We are looking for a crystal among 11 crystals of space group R-3m whose Debye temperature is 198 K to within 20 K. The Debye temperature is calculated for one candidate after another, using PET-MAD-S 1.6 in UPET.

For each candidate we already know the mean atomic mass, as the following table shows.

| candidate | mean atomic mass (u) |
|---|---|
| Zr2HfTa2N5 | 79.29 |
| Ru2SiGe | 75.71 |
| In2TeSe | 109.05 |
| Sc2Al2InN5 | 32.87 |
| Sr2PBr | 71.53 |
| Ta2AlC | 100.22 |
| Y4Zn2CuIr | 92.77 |
| Zn6Bi3As | 109.41 |
| Zr2SeC | 68.36 |
| Tl2BrCl | 131.03 |
| ZrHf4N5 | 87.52 |

Among crystals of space group R-3m, earlier results show that the Debye temperature is mostly lower when the mean atomic mass is higher. This guided which candidate we tried. We begin the search with Zr2SeC and obtain a Debye temperature of 492 K. We need to bring the value down, so the next crystal should have a higher mean atomic mass. We pick In2TeSe (109.05 u) and get 184 K. So this is the crystal that was sought, and the search ends at this point.